# Finding the pressure at which TaVN2 (P4/mmm) reaches a target lattice parameter c

At which pressure the lattice parameter c of TaVN2 (P4/mmm) comes to 4.2307 Å, within 0.0020 Å, is settled here by calculations with PBEsol in GPAW. Only the settings 0, 2.5, 5 and 10 GPa were available for the runs.

First, 0 GPa is tried, giving 4.2502 Å. It is known that pressure usually shortens the lattice parameters. With the present value too high, the next run therefore uses 2.5 GPa, which yields 4.2403 Å. From a straight line through the last two points, about 4.9 GPa should reach the target. Running at the nearest setting, 5 GPa, gives 4.2308 Å. Here the tolerance is met, and the search stops after three runs in total.